What biaxial strain in the (001) plane brings MgF2 (rutile) to the wanted minimum optical phonon frequency

The task is to find the biaxial strain in the (001) plane at which MgF2 (rutile) has a minimum optical phonon frequency of 61 cm⁻¹, to within 2 cm⁻¹. The minimum optical phonon frequency is calculated with r2SCAN in VASP. Keep in mind that the crystal can be computed at -3, -2, -1 and 0 % only.

The search begins with a run at 0 %, which gives 84 cm⁻¹.

Next comes -1 %, which gives 77 cm⁻¹. It is chosen because the first run, made at the extreme setting, gave a value that was too high, so only settings on the opposite side are left to try.

The linear estimate from the last two runs is about -3.3 %. The closest setting we can use is -3 %, and there the result is 44 cm⁻¹.

A straight line through the last two runs reaches the target at about -2.0 %. The nearest available setting is -2 %, which gives 61 cm⁻¹.

That result is close enough to 61 cm⁻¹, and the search stops after four runs.